Here we search for the shear strain between [001] and [110] that gives SiPbO3 (cubic perovskite) a band gap of 2.407 eV, within 0.006 eV, using r2SCAN+D3(BJ) in VASP 6.6.1. Only the settings 0, +2.25, +4.5 and +6.75 % are available for runs.

The search begins at 0 %, which gives 2.418 eV. The first result, taken at an end of the range, was too high. That leaves settings on one side only, so we go on with +4.5 %, which yields 2.357 eV. The runs at 0 % and +4.5 % lie on either side of the target, so we go to +2.25 % between them and get 2.403 eV. The result is within the tolerance, so no more runs are needed. The search took three runs.